Here, 11 crystals that contain strontium are candidates. One of them should have a formation energy of -0.81 eV/atom, within 0.10 eV/atom. The candidates are calculated one by one with PBEsol, using GPAW. Earlier calculations give the following values of volume per atom for the candidates.

| candidate | volume per atom (Å³) |
|---|---|
| Na2SrSiS4 (P-42_1m) | 27.2 |
| Sr2HfTiO6 (P4/mbm) | 12.7 |
| SrSc2ZrO6 (P4/mmm) | 12.4 |
| Sr3PbO (Pm-3m) | 26.9 |
| SrCdF4 (R-3m) | 14.4 |
| SrHf2PbO6 (I-42m) | 13.7 |
| Sr2CaWO6 (Fm-3m) | 14.0 |
| Sr2Si (Pnma) | 32.2 |
| SrCaTa2O6 (Imm2) | 12.6 |
| SrCaZr2O6 (Imm2) | 13.3 |
| SrBiNO2 (I4/mcm) | 14.8 |

Earlier results for crystals that contain strontium show that those with a larger volume per atom mostly have a higher formation energy. This is used to guide the choice.

First, Sr2HfTiO6 is calculated. The result is -3.31 eV/atom.

This is too low. So a crystal with a larger volume per atom is taken next: Sr2Si, with 32.2 Å³. It gives -0.39 eV/atom.

A straight line through the last two results puts the target at a volume per atom of about 29.4 Å³. Of the crystals left, Na2SrSiS4 comes nearest, with 27.2 Å³. It gives -1.22 eV/atom.

The search ends without a match. From the results so far and the search rule, the wanted crystal should have a volume per atom between 27.2 Å³ and 32.2 Å³. No untried candidate falls in this range. The closest result was obtained for Na2SrSiS4, at -1.22 eV/atom.